Using PBE in the unnamed code, we search for the biaxial strain in the (010) plane that gives Mn3FeP4 (Pm) a maximum atomic spin moment of 1.494 μB, within 0.005 μB. Calculations were possible only at -0.75, 0, +0.75 and +1.5 %.

Our first run is at −0.75 %, and it comes out at 1.475 μB.

With the first run at an extreme setting and its value too low, every remaining setting lies on one side of it. Of these, we take 0 % next, and it gives 1.494 μB.

With this result inside the tolerance, we can stop the search.